## Setting the maximum zone-centre phonon frequency without LO shift of CsPbI3 (cubic perovskite) by pressure

Calculations with PBEsol in ABINIT 10.8.3 determine at which pressure the maximum zone-centre phonon frequency without LO shift of CsPbI3 (cubic perovskite) reaches 99 cm⁻¹, to within 3 cm⁻¹. Only the settings 0, 1, 2 and 4 GPa can be computed.

A first calculation at 0 GPa returns 77 cm⁻¹. Since the first run sat at the edge of the available settings and fell short of the target, the search can move in one direction only. 1 GPa comes next and yields 97 cm⁻¹. The result lies close enough to 99 cm⁻¹, within the tolerance, and the search is complete.